The task is to find the pressure giving Sn (diamond) a lattice parameter a of 6.314 Å, to within 0.010 Å. Runs are done with PET-OMAD-S in UPET. Runs are possible only at 0, 2, 4 and 6 GPa.

Run 1 at 0 GPa gives 6.529 Å. So far the result is too high, and pressure usually shortens the lattice parameters. The search therefore moves to 4 GPa, giving 6.354 Å. The step helped but fell short, so we go further, to 6 GPa, which gives 6.287 Å. The search ends without a match. Between the neighbouring settings 4 GPa and 6 GPa the result crosses 6.314 Å, but neither falls within tolerance. 6 GPa comes closest, with 6.287 Å, and a straight line between the two gives about 5.2 GPa.

Summary of all runs so far, in the order they were made:

\begin{tabular}{lr}
\hline
pressure (GPa) & a (Å) \\
\hline
0 & 6.529 \\
4 & 6.354 \\
6 & 6.287 \\
\hline
\end{tabular}